Target: a strain normal to the plane of -2.30 % for In6As5P (P3m1), within 0.20 %, to be reached by adjusting the biaxial strain in the (0001) plane. Runs use GFN1-xTB in tblite. Possible settings: -2.4, -1.2, +1.2 and +2.4 % only.

First run at -2.4 % gives 2.34 %. Next run: -1.2 %, chosen because the value is too high and a crystal that is stretched in a plane usually gets thinner across it. It gives 1.17 %. A linear estimate from the last two runs points to about +2.4 %. The closest available setting, +2.4 %, gives -2.34 %. This is within the tolerance, so the search ends.